Using UPET 0.3.1 with PET-OMat-S, the workflow calculates the change in volume per atom of 14 molybdenum-doped crystals that contain carbon one by one until it finds a value of 0.7 %, within 0.1 %.

Earlier calculations already provide the distance to the site's neighbours for every candidate, and these values are collected in the following table.

```
candidate  crystal structure                                                               defect  mean distance to neighbours (Å)
Hf2NbCN2                P3m1                                           Mo-doped, cell of 24 atoms                            2.276
Zr2Al4C5                R-3m                                           Mo-doped, cell of 33 atoms                            2.322
V3Al2WC2                P3m1                                           Mo-doped, cell of 32 atoms                            2.092
V2AlC               P6_3/mmc                                           Mo-doped, cell of 32 atoms                            2.082
TiC                rock salt                                           Mo-doped, cell of 32 atoms                            2.163
W2C                    P-31m                                           Mo-doped, cell of 27 atoms                            2.123
ZrWC                    P3m1                                           Mo-doped, cell of 27 atoms                            2.181
Ti6CN5                  Cmmm                                           Mo-doped, cell of 24 atoms                            2.177
TiNbC2                  R-3m                                           Mo-doped, cell of 28 atoms                            2.202
TaVC2               I4_1/amd                                           Mo-doped, cell of 32 atoms                            2.179
HfTaCN                    Cm                                           Mo-doped, cell of 24 atoms                            2.217
Zr3HfC4                 Cmmm  Mo-doped, −2.4% biaxial strain in the (110) plane, cell of 32 atoms                            2.254
TiNbAlC                P-3m1                                           Mo-doped, cell of 32 atoms                            2.110
Ti2GeC              P6_3/mmc                                           Mo-doped, cell of 32 atoms                            2.123
```

The choice is guided by earlier results for molybdenum-doped crystals that contain carbon, where the change in volume per atom is mostly smaller when the distance to the site's neighbours is larger.

1. The search starts with Mo-doped TaVC2, and the calculation gives -0.5 %.
2. This is too low, so the next candidate should have a smaller distance to the site's neighbours. The choice is Mo-doped V2AlC, whose distance to the site's neighbours is 2.082 Å, and it gives 0.8 %.

This crystal is therefore the one the search was looking for, and the search ends after two runs.